**Finding the biaxial strain in the (0001) plane for a target minimum direct gap in Al2GaInO6 (R3)**

We look for the biaxial strain in the (0001) plane at which Al2GaInO6 (R3) has a minimum direct gap of 2.82 eV. A deviation of up to 0.01 eV is accepted. The calculations use PBE in VASP. The available settings are limited to -0.8, 0, +0.8 and +1.6 %.

The first run is at 0 %. It gives 2.91 eV. The first value lies above the target. One run cannot tell which way to move. A second run at +1.6 % gives 2.73 eV. A straight line through the two latest runs suggests about +0.80 %. The run is made at +0.8 %, the closest available setting. It gives 2.82 eV. That meets the target of 2.82 eV. No further runs are needed.